## Thickness of a film with (110) faces as a route to a target ionisation energy in Li3ICl2 (I4/mmm)

This search looks for the thickness of a film with (110) faces at which the ionisation energy of Li3ICl2 (I4/mmm) equals 6.64 eV, to within 0.03 eV. All runs are done with r2SCAN in VASP 6.6.1. Only 5.5, 8.2, 11 and 13.7 Å are possible as settings for the runs.

The search starts at 5.5 Å. The result is 7.04 eV. The first run used a setting at one end of the range, and its result was too high. Only settings on one side of it remain. The next run uses 11 Å and gives 6.64 eV. This is within the tolerance, and the search ends after two runs.